Searching crystals that contain oxygen for a given density

The workflow calculates the density of 11 crystals that contain oxygen, one at a time. It stops when a result lies within 0.100 g/cm³ of 7.298 g/cm³. The calculations use optPBE-vdW in VASP.

The table below gives the known mean atomic mass of each candidate.

```
candidate,mean atomic mass (u)
LuCuO2 (R-3m),67.6
SnPb3O6 (R3),83.6
BeO (rock salt),12.5
Ba2LuRuO6 (Fm-3m),64.7
KNbO3 (R3m),36.0
CdTiO3 (I4/mcm),41.7
Ca2ScBiO6 (R-3),43.0
AlCuO2 (R-3m),30.6
KInO2 (R-3m),46.5
ZrSnO4 (C2/m),45.7
GaCuO2 (R-3m),41.3
```

In earlier results for crystals that contain oxygen, the mean atomic mass and the density mostly rise together. Candidates with a higher mean atomic mass are therefore expected to have a higher density. This guides the choice.

LuCuO2 is calculated first. It gives 7.475 g/cm³. This result is too high. The next candidate therefore has a lower mean atomic mass. It is Ba2LuRuO6, with a mean atomic mass of 64.7 u. Its result is 7.355 g/cm³. This crystal meets the tolerance. The search among candidates is complete.